Using VASP 6.6.1 at the PBEsol level, we looked for a crystal among 13 films with (010) faces that contain phosphorus whose ionisation energy is 5.39 eV, within 0.04 eV, one calculation at a time.

Previous calculations provide the mean nearest-neighbour distance for every candidate, listed below.

```
candidate        crystal structure    film  mean nearest-neighbour distance (Å)
Al5As4P(010)                    Cm   4.0 Å                               2.3647
GaInAsP(010)                    Pm  18.3 Å                               2.4201
Al2In2As3P(010)                 Cm   4.1 Å                               2.4139
Ga4InAs2P3(010)                 Cm   4.0 Å                               2.3374
AlIn2As2P(010)                Imm2  12.5 Å                               2.4858
Al3Ga2P5(010)                   Cm   3.9 Å                               2.2877
Ga3SbAsP(010)                 Imm2   8.1 Å                               2.4286
Ga3InAs2P2(010)                 Cm   6.0 Å                               2.3878
Al2GaIn2P5(010)                 Cm   7.9 Å                               2.3746
Sr3P4(010)                    Fdd2   8.6 Å                               2.5675
Ga4InP5(010)                    Cm   3.9 Å                               2.3068
Ga2In2As3P(010)                 Cm   6.2 Å                               2.4572
Al3As2P(010)                    Cc   6.0 Å                               2.3778
```

Among earlier results for films with (010) faces that contain phosphorus, those with a larger mean nearest-neighbour distance mostly have a lower ionisation energy, which guides the choice here.

The first candidate is Sr3P4(010), with an ionisation energy of 3.22 eV. The value is too low, so the next candidate, Ga4InAs2P3(010), has a smaller mean nearest-neighbour distance (2.3374 Å). It yields 5.38 eV. That identifies the crystal sought, and no further candidates are needed.